Question: at which share of Li replaced by Na does the lattice parameter c of Li2TaNbO6 (Amm2) reach 8.16 Å, within 0.04 Å? Calculations with SevenNet-0+D3(BJ) in SevenNet 0.13.0 answer it. Runs can be made only at 0, 25, 50, 75 and 100 %. Settings in between cannot be run.

The search begins at 75 %, with a result of 8.04 Å. Too low. A single run cannot tell which way to go. The next run is at 50 %: 7.86 Å. By a linear estimate the target lies near 92 %. The nearest setting available is 100 %. Result: 8.25 Å. The search ends without a match. The target 8.16 Å falls between the results for 75 % and 100 %, two neighbouring settings. Neither lies within the tolerance. 100 % comes closest, at 8.25 Å. Linear interpolation puts the target near 89 %.